### A chosen elastic constant C13 sought among crystals of space group P3m1

Calculations with PBEsol in VASP, one candidate at a time, look for an elastic constant C13 of 88.05 GPa within 3.00 GPa among 10 crystals of space group P3m1. Known mean nearest-neighbour distances of the candidates, taken from earlier calculations, are listed below.

```
candidate    mean nearest-neighbour distance (Å)
Zr2HfPb3O9                                 2.108
HgPb2TeS2                                  2.735
ZnSiAsP                                    2.284
TiVCN                                      2.092
Al4PN3                                     1.948
Zn3CdTe2Se2                                2.538
Ga3SbP2                                    2.396
ZnPbAsP                                    2.485
AlGa2AsP2                                  2.373
Hg4Se3S                                    2.618
```

For crystals of space group P3m1, earlier results link a larger mean nearest-neighbour distance mostly to a lower elastic constant C13. The choice of candidates follows this.

AlGa2AsP2 first. Its elastic constant C13 comes out as 39.30 GPa. Since the target is undershot, the next candidate is Zr2HfPb3O9, whose mean nearest-neighbour distance is smaller at 2.108 Å, and it returns 86.33 GPa. Close enough to 88.05 GPa, so this is the crystal sought.